The question was at which biaxial strain in the (0001) plane the minimum direct gap of BiTeCl (P6_3mc) comes to 1.06 eV, within 0.01 eV. I answered it by calculations with PBE+D3(BJ) in VASP. Please keep in mind that the runs are restricted to -1, 0, +1 and +2 %.

I began at 0 %, which gave 1.21 eV. This value is too high. As one run does not show which way to go, I tried +1 % next, which gave 1.13 eV.

On a straight line through the two latest runs, the target falls at about +1.9 %. The run at +2 %, the closest available, gave 1.06 eV. As this is within the tolerance, no further runs were needed. The search took three runs in total.